**Fermi velocity target across crystals that contain palladium**

Which of 9 crystals that contain palladium has a Fermi velocity of 5.08 ×10⁵ m/s, within 0.20 ×10⁵ m/s? Candidates are calculated one by one with optB88-vdW in VASP 6.6.1. Before this step, each structure was relaxed with PBEsol.

Available beforehand: mean atomic mass for every candidate.

```
candidate  structure  mean atomic mass (u)
CoNi2Pd         P2/m                  70.7
CuPd2Bi        P-6m2                 121.3
CuPd2Sb        P-6m2                  99.5
CuPd2Sn        P-6m2                  98.8
CoPd         WC type                  82.7
InCuPd2        P-6m2                  97.8
NiPd            R-3m                  82.6
In3Pd         I4/mmm                 112.7
NiPd       CsCl type                  82.6
```

Among crystals that contain palladium, earlier results link a higher mean atomic mass to a higher Fermi velocity in most cases. The search uses this to pick the next candidate. First candidate: CoNi2Pd. Fermi velocity: 2.48 ×10⁵ m/s. This lies below the target. A crystal with a higher mean atomic mass is tried next: CuPd2Sb, at 99.5 u. The result is 6.69 ×10⁵ m/s. Linear estimate: mean atomic mass near 88.5 u. CoPd, at 82.7 u, is nearest among those left and gives 3.28 ×10⁵ m/s. A straight line through the last two results puts the target at a mean atomic mass of about 91.6 u. Closest remaining: InCuPd2 (97.8 u), giving 5.40 ×10⁵ m/s. After four runs, the search stops here. The trend in the results and the search rule place the wanted mean atomic mass between 82.7 u and 97.8 u, and no untried crystal has a value there. The nearest was InCuPd2's, at 5.40 ×10⁵ m/s.